Task: find the biaxial strain in the (0001) plane at which MoB2 (R-3m) has a mean nearest-neighbour distance of 1.9388 Å (tolerance 0.0009 Å). Method: r2SCAN, in the unnamed plane-wave code. Runs can be made only at 0, +0.5, +1 and +1.5 %.

Starting at 0 %: 1.9333 Å. Result so far: too low. Known relation: stretching a crystal usually moves its atoms apart. Next setting accordingly: +1 %. Value: 1.9449 Å.

The last two runs, joined by a straight line, put the target near +0.47 %. Run at +0.5 %, the closest available: 1.9391 Å. This is within the tolerance, and the search ends.